The question is which of 10 films that contain lanthanum reaches an ionisation energy of 3.48 eV, to within 0.20 eV. Each candidate is calculated in turn using PBE in GPAW.

Earlier calculations provide the band gap of each candidate, as listed below.

```
candidate          crystal structure   film  band gap (eV)
La2AgIrSb2(11-20)                R3m  4.7 Å           0.62
Li3LaSbP(11-20)                 P3m1  8.9 Å           0.85
La2SnS5(100)                    Pbam  4.0 Å           1.28
La2MgTiO6(010)                P2_1/c  5.7 Å           3.25
LaTiTaO6(11-20)                 P312  5.3 Å           3.12
CsLaNF(11-20)                    R3m  3.9 Å           0.96
LaAuO2(11-20)                   R-3m  7.8 Å           2.49
La2WO6(11-20)                    R-3  6.4 Å           3.23
LaTi2TaO8(100)                 I-4m2  7.1 Å           3.12
SrLaI4(001)                     C2/c  6.2 Å           0.37
```

Among films that contain lanthanum, a larger band gap has mostly come with a higher ionisation energy in earlier results. The search used this to decide which candidate to try. The first calculation, for La2MgTiO6(010), gives 5.13 eV. Because this is too high, we move to a smaller band gap and calculate LaAuO2(11-20), whose band gap is 2.49 eV. This gives 4.36 eV. From a straight line through the last two results, the target should lie at a band gap of about 1.62 eV. La2SnS5(100), at 1.28 eV, is the nearest of those left and gives 6.25 eV. The result of La2SnS5(100) goes against the rule of thumb and lies further from the target, so the band gap does not explain everything. The search continues. Since the value is too high, the next candidate is La2AgIrSb2(11-20), with a smaller band gap of 0.62 eV. Its result is 3.36 eV. This is within the tolerance, and the search ended after four runs with this crystal.